### Finding a given Young's modulus among crystals that contain carbon

Candidates: 11 crystals that contain carbon. Target Young's modulus 181 GPa ± 10 GPa. One calculation per candidate, PET-OMat-S, UPET.

From earlier calculations, formation energy is already available for each candidate:

```
candidate,structure,formation energy (eV/atom)
ZrWC,P3m1,-0.39
HfAlSiC,R3m,-0.27
Si7Ge2C,R3m,0.21
La4C2N5,C2/m,-1.10
VMoC2,P3m1,-0.19
ZrMnC,I-4m2,-0.15
TiTaWC3,I4mm,-0.49
NbV3C4,Cmmm,-0.44
GeSn6C,Cm,0.39
Si6SnC,R3m,0.26
W3P2C,R32,-0.13
```

Guide for the search: in earlier results for crystals that contain carbon, Young's modulus mostly falls as formation energy rises, a higher formation energy going with a lower Young's modulus. Start with Si7Ge2C: 135 GPa. To bring the result up, ZrMnC is calculated next, with a lower formation energy of -0.15 eV/atom. It gives 175 GPa. This crystal fits. No further candidates checked.